### Which of the crystals that contain nitrogen meets the longitudinal speed of sound target

Target: a longitudinal speed of sound of 8.064 km/s, within 0.100 km/s, among 12 crystals that contain nitrogen. Calculations run one candidate at a time, with r2SCAN in the unnamed code. Known mean atomic mass of each candidate:

| candidate | structure | mean atomic mass (u) |
|---|---|---|
| Ga3AsN2 | I-4m2 | 52.02 |
| Si2GeSn3N8 | Cm | 42.64 |
| Ga2In5N7 | R3m | 57.97 |
| VMoN2 | P-6m2 | 43.73 |
| TaN | rock salt | 97.48 |
| WMoN2 | P-6m2 | 76.95 |
| SiGe2Sn3N8 | Cm | 45.82 |
| Sc4AlInN6 | Cmmm | 33.81 |
| TaMoN2 | P-6m2 | 76.23 |
| Y3InN | Pm-3m | 79.11 |
| In3AsN2 | I-4m2 | 74.57 |
| Sc2AlN3 | I4/mmm | 26.49 |

In crystals that contain nitrogen, mean atomic mass is a useful guide, since earlier results mostly pair a higher mean atomic mass with a lower longitudinal speed of sound.

First candidate: Y3InN, with a longitudinal speed of sound of 5.598 km/s. That is below the target, so the next candidate should have a lower mean atomic mass: SiGe2Sn3N8, whose mean atomic mass is 45.82 u. It gives 7.585 km/s. Following a straight line through the last two results, a mean atomic mass of about 37.79 u should fit. Sc4AlInN6, with 33.81 u, is the nearest remaining and gives 9.065 km/s. The last two results give a linear estimate of about 41.93 u for the mean atomic mass. Among the remaining crystals Si2GeSn3N8 is closest, at 42.64 u. It gives 7.745 km/s. Ending the search here. From the results so far and the guiding rule, the wanted crystal should have its mean atomic mass between 33.81 u and 42.64 u. No candidate left untried falls between these values. Closest so far: Si2GeSn3N8 at 7.745 km/s.